# Locating a specified transverse speed of sound among crystals of space group P4/mmm that contain phosphorus

For 10 crystals of space group P4/mmm that contain phosphorus, the transverse speed of sound is calculated with PBEsol in VASP 6.6.1, candidate by candidate, until one reaches 3.772 km/s within 0.060 km/s.

The table below collects the volume per atom of all candidates, as obtained in earlier calculations.

```
candidate,volume per atom (Å³)
Li5MoP2N,12.3
MgZr2P3Cl,20.0
La2SbP,30.2
Y2AsP,22.9
Zr2PN,15.0
Sc2AsP,19.0
HfTiPC,14.0
La2PTe,29.7
RbMg4As2P,24.9
La2AsP,27.6
```

Among crystals of space group P4/mmm that contain phosphorus, a larger volume per atom mostly goes with a lower transverse speed of sound, according to earlier results. This guides the choice of candidates.

The search starts with La2PTe, which gives 2.497 km/s.

With the value too low, MgZr2P3Cl follows, with a smaller volume per atom of 20.0 Å³. It yields 3.571 km/s.

From the last two results, a linear estimate puts the target at about 18.2 Å³ in volume per atom. Among those left, Sc2AsP is nearest at 19.0 Å³, and its result is 3.787 km/s.

That is within the tolerance, which ends the search with this crystal.